## Finding a wanted band gap among crystals that contain indium

We search 13 crystals that contain indium for a band gap of 1.51 eV within 0.10 eV, computing one candidate at a time with r2SCAN in VASP. You start from structures that were already relaxed with PBEsol.

For each candidate you already know the mean atomic mass, as listed here.

| candidate | mean atomic mass (u) |
|---|---|
| In5Ag3Au2Sn2 (Cm) | 127 |
| Zn2Al2GaInO8 (C2/m) | 36 |
| LuAl2InO6 (Cm) | 44 |
| GaIn5As5P (Cm) | 87 |
| Al3In5Sb6AsP (Pm) | 93 |
| GaIn2P3 (Cm) | 65 |
| In2NiAu (P2/m) | 121 |
| Sr2YInSe5 (Cmc2_1) | 86 |
| Ga2In2Sb3As (Pm) | 101 |
| LaV2InO8 (I-4m2) | 40 |
| AlIn4Sb4P (P4mm) | 100 |
| HfIn3N4 (Pm-3m) | 72 |
| Ga5In2P7 (R3m) | 57 |

The choice follows a trend from earlier results for crystals that contain indium. Where the mean atomic mass is higher, the band gap is mostly smaller.

For Al3In5Sb6AsP, the first candidate, you obtain 0.36 eV. The value is too low. Next is GaIn2P3, whose mean atomic mass of 65 u is lower, and the result is 1.26 eV. A linear estimate from the last two results points to a mean atomic mass near 57 u. The closest remaining candidate is Ga5In2P7 (57 u), which yields 1.39 eV. From a linear estimate, the target sits at a mean atomic mass of about 50 u. LuAl2InO6, with 44 u, is the nearest candidate left and gives 3.85 eV. The search ends here without a match. The results so far and the rule that guides the search place the mean atomic mass of the wanted crystal between 44 u and 57 u, but none of the untried candidates lies in that range. The closest result is that of Ga5In2P7, at 1.39 eV.